**Band gap of Ge2TeSe (R3m) as a function of biaxial strain in the (0001) plane**

Below, the biaxial strain in the (0001) plane is varied for Ge2TeSe (R3m) until its band gap lies within 0.03 eV of 0.78 eV. The calculations were done in VASP 6.6.1 with PBE0. Before these calculations, all structures had been relaxed with PBEsol. Calculations are available only at the following settings: -3, -2, -1 and 0 %.

The first run, at 0 %, gives 1.05 eV. With the first run at the edge of the range and its value too high, there is just one direction left. We continue with -1 % and obtain 0.95 eV. A linear estimate from the last two runs puts the target near -2.7 %. We use the closest available setting, -3 %, and get 0.48 eV. A straight line through the last two runs reaches the target at about -1.7 %. The nearest setting available is -2 %, which gives 0.79 eV. With this result the target of 0.78 eV is met, and the search ends.